Which of 16 crystals that contain gallium has an effective hole mass of 0.49 mₑ, within 0.02 mₑ? The effective hole mass is calculated with r2SCAN+D3(BJ) in VASP, one candidate at a time. Values of band gap from prior calculations are available for all candidates:

| candidate | structure | band gap (eV) |
|---|---|---|
| GaIn7Te4Se4 | Pm | 0.5 |
| AlGaB2N4 | Cm | 4.5 |
| Ga3InTe4 | P3m1 | 0.7 |
| GaBiTeSe2 | R3m | 0.4 |
| Ga4Te3Se | P3m1 | 0.7 |
| Ga7InSe8 | P3m1 | 1.3 |
| Ga2SeS | Imm2 | 1.7 |
| GaB7N8 | Imm2 | 1.6 |
| Al3GaSb2P2 | P-4m2 | 1.0 |
| Ga5In3Se6S2 | P3m1 | 1.2 |
| Ga2TeSe | P-3m1 | 0.9 |
| GaS | P-6m2 | 1.9 |
| Al4Ga2In2Te3Se5 | Pm | 1.2 |
| Ga6Se5S | Cm | 1.5 |
| GaTe | C2/m | 1.3 |
| Ga8TeSe6S | Cm | 1.3 |

Within crystals that contain gallium, earlier data show that crystals with a larger band gap mostly also have a larger effective hole mass. This is used to direct the search.

Starting with Ga2TeSe, the result is 0.26 mₑ. As the value is below the target, GaS is tried next, having a larger band gap (1.9 eV). It yields 0.48 mₑ. This crystal fulfils the requirement. No further candidates are examined.